Selecting from crystals that contain magnesium by band gap

Using revTPSS in VASP, candidates from 12 crystals that contain magnesium are calculated one after another until one has a band gap of 2.5 eV, within 0.1 eV. Structures were relaxed beforehand with PBE. The mean atomic mass of each candidate is already known:

| candidate | mean atomic mass (u) |
|---|---|
| Mg3ZnO4 (Cmmm) | 25 |
| Mg2Zn3Se2S3 (R3m) | 50 |
| KLaMgMoO6 (F-43m) | 39 |
| Mg4SiGe (P4/mmm) | 33 |
| Mg2ZnGeO4 (P2/m) | 31 |
| MgCd2O3 (P3m1) | 50 |
| MgZnO2 (Pmmn) | 30 |
| Mg3ZnO4 (R-3m) | 25 |
| MgO (Pm-3n) | 20 |
| MgO2 (R-3m) | 19 |
| Mg3ZnO4 (P4/mmm) | 25 |
| Mg4AuBi2Sb3 (Pm) | 108 |

Earlier results show a pattern for crystals that contain magnesium. Those with a higher mean atomic mass mostly have a smaller band gap, which guides the next pick.

The search starts with Mg4SiGe, which gives 0.0 eV.

Too low. Next comes MgO2, with a lower mean atomic mass of 19 u, giving 2.5 eV.

This is the crystal the search was for, and no further candidate is checked.